Our target is a strain normal to the plane of 0.472 % for Ge (diamond), with a tolerance of 0.080 %. The setting we vary is the biaxial strain in the (111) plane, and each run uses PBE in VASP. Runs are limited to -2, -1, +1 and +2 %, and no other setting can be chosen.

Our first setting is -2 %. The result is 0.814 %. The next run uses +1 %. It was chosen because the value so far is too high and because a crystal that is stretched in a plane usually gets thinner across it. The result is -0.434 %. From a straight line through the last two points, the target should lie near -1.2 %. The nearest setting we can use is -1 %, and it gives 0.444 %. This meets the target within the tolerance, and the search is complete after three runs.